This experiment determines, with PBE in Quantum ESPRESSO, the thickness of a film with (11-20) faces at which Hf3N2 (R-3m) has a mean nearest-neighbour distance within 0.002 Å of 2.177 Å. The protocol allows calculations at 6.4, 8, 9.7 and 11.3 Å and at no intermediate or further settings.

Starting at 6.4 Å, the calculation yields 2.143 Å. Since the result at the extreme setting was already too low, the search continues on the one remaining side with 9.7 Å, which gives 2.177 Å. The result agrees with the target of 2.177 Å to within the tolerance, so the search is complete after two runs.